Screening crystals of two elements for a target minimum direct gap

This search covers 11 crystals of two elements. It seeks a minimum direct gap of 2.9 eV (tolerance 0.1 eV) and calculates it with HSE06+D3(BJ) in VASP 6.6.1 for one candidate at a time.

The table lists the mean nearest-neighbour distance of every candidate, taken from earlier calculations.

\begin{tabular}{lrr}
\hline
candidate & structure & mean nearest-neighbour distance (Å) \\
\hline
WO2 & R3m & 2.02 \\
Se2C & rutile & 1.68 \\
TiO2 & R3m & 1.98 \\
H4C5 & P2\_1/c & 1.12 \\
MoO2 & R3m & 2.01 \\
ZnS & P6\_222 & 2.35 \\
CdSe & zinc blende & 2.62 \\
InS & R3m & 2.50 \\
HgS & P3\_221 & 2.39 \\
CdSe & NiAs type & 2.81 \\
CdSe & P6\_3/mmc & 2.62 \\
\hline
\end{tabular}

Earlier results show a pattern for crystals of two elements. Those with a larger mean nearest-neighbour distance mostly have a smaller minimum direct gap, which guides the next pick.

Calculated first, CdSe (zinc blende) has a minimum direct gap of 1.6 eV.

That is too low, so a crystal with a smaller mean nearest-neighbour distance is next: TiO2, at 1.98 Å. It gives 2.7 eV.

The result falls short, so the search moves to a smaller mean nearest-neighbour distance: Se2C (1.68 Å) yields 2.9 eV.

The match to 2.9 eV identifies this crystal as the one sought. Three runs were made in all.